At which share of Sb replaced by P does the longitudinal speed of sound of GaSb (zinc blende) come to 4.7 km/s, within 0.1 km/s? This is found out here by a series of calculations with PBE, carried out in VASP. For this question, the settings at which runs can be carried out are 0, 25, 50, 75 and 100 %, and no others.

At 75 %, the first run gives 5.3 km/s. The result is too high, but with only one run it is not known which way the setting should be changed. A second run is therefore made at 100 %, and 6.1 km/s is obtained. From the last two runs, a straight line gives about 56 % for the target. The closest available setting, 50 %, is chosen, and 4.7 km/s is found. This is within the tolerance, so the search is complete.